PBE+D3 calculations in CP2K are used to find the share of Mg replaced by Cd at which the mean nearest-neighbour distance of MgO (rock salt) equals 2.347 Å to within 0.010 Å. Runs are available at 0, 25, 50, 75 and 100 % and at no other settings.

The search opens with a run at 25 %, which gives 2.221 Å. That is below the target. To learn which way to go we need a second point, and at 0 % the result is 2.123 Å.

The linear estimate from the last two runs is about 57 %. The nearest setting we can use is 50 %, and it gives 2.288 Å. Fitting a straight line through the last two runs, we expect the target near 68 %. The closest setting available is 75 %, and there the result is 2.342 Å. With this result inside the tolerance, we stop after four runs.